The aim is to find, among 11 crystals of two elements, one whose density equals 11.52 g/cm³ within 0.40 g/cm³. Candidates are calculated one at a time with MACE-MPA-0, using MACE. The candidates and their known mean atomic mass are as follows.

```
candidate	structure	mean atomic mass (u)
CoSi	P6/mmm	44
VO2	Pbcn	28
WMo4	I4/mmm	114
Cr3Te4	C2/m	95
Cu3Ge	I4/mmm	66
Ti3N2	R-3c	34
ZnS	zinc blende	49
Ni2Pd	C2/c	75
CrGe	NiAs type	62
Pd5Re3	Pmm2	136
TaRu3	Cu3Au type	121
```

The choice of candidates follows a trend from earlier results for crystals of two elements: a higher mean atomic mass mostly comes with a higher density.

We start with TaRu3, which gives 13.37 g/cm³.

This is above the target, so a crystal with a lower mean atomic mass is next: Cr3Te4, with 95 u. It gives 6.34 g/cm³.

The linear estimate from the last two results places the target near a mean atomic mass of 114 u. The closest remaining candidate is WMo4, at 114 u, which yields 11.72 g/cm³.

It is the crystal that was looked for, and the search ends here.